**Searching over the share of Zn replaced by Cd for a wanted volume per atom in ZnO (zinc blende)**

The question is at what share of Zn replaced by Cd the volume per atom of ZnO (zinc blende) equals 13.17 Å³, give or take 0.20 Å³. Each run is a MACE-MPA-0+D3(BJ) calculation in MACE. The available settings are 0, 25, 50, 75 and 100 %, and no others.

A first run at 75 % comes out at 15.34 Å³.

The value is above the target. To see which way the setting acts, we try 100 % and get 16.68 Å³.

Going by a straight line through the last two results, the target should be near 35 %. At 25 %, the nearest setting, we get 13.14 Å³.

Close enough to the target of 13.17 Å³. The search ends after three runs.